This page tracks a search: what biaxial strain in its plane brings the minimum direct gap of BSb (single layer) to 0.359 eV, to within 0.005 eV? The calculations use PBEsol in FLEUR MaX-R8.1. We relax the crystal structures with PBE before these calculations. The workflow accepts only 0, +1.2, +2.4 and +3.6 % as settings, so the answer has to come from this list.

We begin with +3.6 %, which gives 0.414 eV. We begin at the edge of the range and get a value that is too high. This leaves one direction open, so we continue with +1.2 % and obtain 0.356 eV. The result falls within the tolerance, and we stop after two runs. An interpolation between the runs gives about +1.32 % for exactly 0.359 eV.